## Finding a specified density among crystals of space group I4/mmm

Which of 12 crystals of space group I4/mmm has a density of 4.6 g/cm³, within 0.3 g/cm³? We answer this by calculating one candidate at a time with MACE-MPA-0 in MACE. We already know the mean atomic mass of all candidates, as listed here.

| candidate | mean atomic mass (u) |
|---|---|
| NbAl5Ir2 | 76.53 |
| TaCr2W2 | 130.52 |
| CaNi2As2 | 61.46 |
| NbGe2 | 79.39 |
| SrLi2Nb2Se7 | 70.01 |
| Zr2TiN3 | 45.39 |
| CdFe4P4S | 49.17 |
| LuPd2Si2 | 88.80 |
| Ti2Pb3O7 | 69.11 |
| ZrMn4Al8 | 40.53 |
| Ag2Te | 114.45 |
| Hf2Cd | 156.46 |

The choice is guided by earlier results for crystals of space group I4/mmm. In those, crystals with a higher mean atomic mass mostly show a higher density.

1. The first candidate is Hf2Cd. Its density comes out as 11.7 g/cm³.
2. That is too high, so a crystal with a lower mean atomic mass is next: SrLi2Nb2Se7, with a mean atomic mass of 70.01 u. It gives 5.0 g/cm³.
3. Joining the two latest results by a straight line, we expect the target near a mean atomic mass of 64.85 u. We take CaNi2As2, whose mean atomic mass of 61.46 u is nearest, and obtain 6.1 g/cm³.
4. Against expectation, the value for CaNi2As2 moved away from the target. We keep in mind that the mean atomic mass is only a rough guide and carry on. Since we are above the target, we move to a lower mean atomic mass. Zr2TiN3, at 45.39 u, gives 6.5 g/cm³.
5. The result for Zr2TiN3 moved away from the target, against the rule of thumb. So the mean atomic mass is not all that counts. We continue the search. We are above the target and go to a lower mean atomic mass: the calculation for ZrMn4Al8, with a mean atomic mass of 40.53 u, yields 4.6 g/cm³.

This crystal is therefore the one we were looking for, and the search ends after five runs.